### Finding the pressure that gives Sr2HfNbO6 (P4/mmm) the wanted density

The density of Sr2HfNbO6 (P4/mmm) should come to 6.88 g/cm³, within 0.01 g/cm³. I searched for the pressure that does this, using r2SCAN in VASP. We can only run it at 0, 3, 6 and 9 GPa.

At 0 GPa, the result was 6.67 g/cm³. We are too low at this point. It is known that pressure raises the density. That points to 3 GPa, which gives 6.77 g/cm³. A linear estimate from the last two runs puts the target near 6.3 GPa. I used 6 GPa, the closest setting available. The result was 6.88 g/cm³. This lies within the tolerance of the target. The search took three runs.

For reference, this is the full list of runs in the order they were done.

| pressure (GPa) | density (g/cm³) |
|---|---|
| 0 | 6.67 |
| 3 | 6.77 |
| 6 | 6.88 |